The question is which of 10 films with (110) faces has an electron affinity of 2.429 eV, within 0.200 eV. The electron affinity is calculated with r2SCAN in VASP, one candidate at a time. Structural relaxation was done separately, with PBEsol, prior to the calculations reported here.

For each candidate the band gap is already known from earlier calculations, and these values are collected in the following table.

```
candidate     crystal structure                     film  band gap (eV)
BN(110)                       –    8 Å, B at the surface          3.062
YbH2(110)                  Pnma                    4.4 Å          3.452
GeSe2(110)                I-42d                    8.2 Å          1.748
SnO2(110)                rutile                    6.8 Å          1.572
MgSiN2(110)                   –  10 Å, Mg at the surface          3.141
NaPN2(110)                I-42d                    7.0 Å          3.328
SrO(110)              rock salt                    9.1 Å          2.057
AgGaS2(110)               I-42d                   10.0 Å          2.101
Si3SeO5(110)                  –  11 Å, Se at the surface          3.008
SnSeS(110)               I4_1md                    7.9 Å          1.004
```

Within films with (110) faces, previous results suggest that a larger band gap usually comes with a smaller electron affinity, so the band gap serves as a guide. Starting with SnO2(110), the calculation gives 6.527 eV. The value is too high, which points to a larger band gap. The next choice, YbH2(110) at 3.452 eV, yields 1.182 eV. A linear estimate through the previous two points places the target at a band gap near 3.013 eV. Of the untried candidates, Si3SeO5(110) with 3.008 eV lies closest and comes out at 3.776 eV. A straight line through the last two results puts the target at a band gap of about 3.239 eV. Of the candidates left, NaPN2(110) comes nearest, at 3.328 eV, and gives 2.106 eV. By a linear estimate from the last two results, the target corresponds to a band gap near 3.266 eV. The closest remaining candidate is MgSiN2(110) (3.141 eV), which yields 2.395 eV. With this the result falls inside the tolerance, which identifies the crystal that was looked for.